# The volume per atom of Rh (fcc) as a function of pressure

The question is this. At which pressure does the volume per atom of Rh (fcc) reach 13.19 Å³, within 0.02 Å³? We answer it with calculations using PBEsol in VASP. The choice is restricted. Runs are possible at 0, 3, 6 and 9 GPa, and not at values in between.

The search begins at 0 GPa, and this run gives 13.50 Å³. Here the result is too high. Since pressure lowers the volume per atom, we can tell where to look rather than guess. The next run uses 3 GPa, and it yields 13.36 Å³.

A straight line through the last two runs reaches the target at about 6.6 GPa. The nearest available setting is 6 GPa, which gives 13.24 Å³. That step brought us closer but did not reach the target. We go on to 9 GPa and obtain 13.12 Å³. The search ends without a match. The results for 6 GPa and 9 GPa bracket 13.19 Å³, yet neither falls within the tolerance. We keep 6 GPa as the closest, at 13.24 Å³. A linear estimate places the target near 7.3 GPa.